To find a bulk modulus of 205.56 GPa, within 6.00 GPa, among 10 crystals that contain oxygen, I ran MACE-MPA-0+D3(BJ) calculations in MACE for one candidate after another.

The table below gives the formation energy of the candidates, taken from earlier calculations.

\begin{tabular}{lr}
\hline
candidate & formation energy (eV/atom) \\
\hline
MgSn3O4 (Amm2) & -1.7108 \\
HfSi2SnO8 (P2) & -2.7076 \\
Si2GeSnO8 (P1) & -2.3208 \\
ZnCdGeO4 (Pmma) & -1.5548 \\
Ba2ZrPbO6 (P4/mmm) & -2.7034 \\
Mg2ZnBe2O5 (Imm2) & -2.5198 \\
Ba2Zr3HfSn2O12 (Cm) & -3.0747 \\
HfTiPb2O6 (Amm2) & -2.6489 \\
ScZn2Al3O8 (Cm) & -2.8143 \\
Hf2SiSnO8 (I-4m2) & -2.9808 \\
\hline
\end{tabular}

Among crystals that contain oxygen, a higher formation energy has generally gone together with a lower bulk modulus in earlier results. The selection here is guided accordingly.

Starting with ScZn2Al3O8, the result is 190.45 GPa.

The value is too low. Moving to a lower formation energy, the next candidate was Hf2SiSnO8, with -2.9808 eV/atom, and it gave 205.99 GPa.

The result agrees with 205.56 GPa, which identifies this crystal as the one sought.